Among 13 films with (10-10) faces, we seek one whose electron affinity is 1.930 eV, within 0.100 eV. Calculations with PBEsol in GPAW 26.7.0 check the candidates one at a time. For each candidate, the band gap comes from earlier calculations. They are listed here.

```
candidate,crystal structure,film,band gap (eV)
HgTe(10-10),wurtzite,4.0 Å,1.01
AgCl(10-10),wurtzite,10.9 Å,1.49
Al6SeC3S2(10-10),P31m,5.2 Å,0.81
Si(10-10),P6_3/mmc,"10.0 Å, H-capped",0.70
SnPb2Te2Se(10-10),P-3m1,11.5 Å,0.30
CdS(10-10),wurtzite,7.2 Å,1.57
C(10-10),P6_3/mmc,"10.8 Å, H-capped",2.06
ZnTe(10-10),P6_3mc,3.7 Å,1.96
SiGe(10-10),wurtzite,"6.8 Å, H-capped",0.97
CsRbCl2(10-10),P-3m1,4.0 Å,4.56
Pb3Te2Se(10-10),P-3m1,7.7 Å,0.55
NaLi2H3(10-10),P-3m1,7.9 Å,2.10
CaMgO2(10-10),R-3m,3.7 Å,2.47
```

For films with (10-10) faces, earlier results point one way. When the band gap is larger, the electron affinity is mostly smaller. That helps decide which candidate to try.

We start with SiGe(10-10). The result is 3.559 eV. The result is above the target. We turn to a crystal with a larger band gap: CaMgO2(10-10), at 2.47 eV. Its result is 1.896 eV. This crystal is the one that was sought, and the search stops.